AlGa3P4 (Pmm2): reaching a target minimum direct gap by varying the shear strain between [100] and [010]

At which shear strain between [100] and [010] does the minimum direct gap of AlGa3P4 (Pmm2) reach 1.64 eV, within 0.01 eV? We answer this with calculations using PW91 in PySCF. Before these calculations, all structures were relaxed with PBEsol. The calculations can be done only at 0, +1.12, +2.25 and +3.38 %.

We start at +2.25 %. The result is 1.61 eV.

This value is too low. One run does not show which way to go. So we make a second run at +1.12 %. It gives 1.64 eV. At +1.12 %, the result is 1.64 eV. This lies within the tolerance. The search ends after two runs.